Which biaxial strain in the (001) plane gives SnO2 (rutile) a minimum direct gap of 0.949 eV? We accept results within 0.010 eV. The calculations use FLEUR with PBE. We did not relax the structures again. They had been relaxed with r2SCAN before. The choice is limited to -1.6, -0.8, 0, +0.8 and +1.6 %. A run at a setting in between is not possible.

The first run, at 0 %, gives 1.096 eV.

The result is too high, and one run cannot tell us which way to move. At +1.6 % we get 0.956 eV.

This is close enough to 0.949 eV. The search ends after two runs.